### Strain along [11-20] under uniaxial stress needed for a given uniaxial stress of ZnS (P6_3mc)

Which strain along [11-20] under uniaxial stress gives ZnS (P6_3mc) a uniaxial stress of 0.894 GPa, within 0.200 GPa? Runs with LDA in CP2K 2026.2 are used to find it. Runs are available only at -2, -1, +1 and +2 %.

The first setting is -1 %. It gives -1.026 GPa.

The last result was too low. The next setting was chosen on the side indicated by a known effect. That effect is that more stretching needs more tensile stress. With +2 %, the value is 1.966 GPa.

A straight line through the last two results meets the target near +0.9 %. The run at +1 % gives 0.996 GPa.

The target of 0.894 GPa is reached within the tolerance. The search ends here after three runs.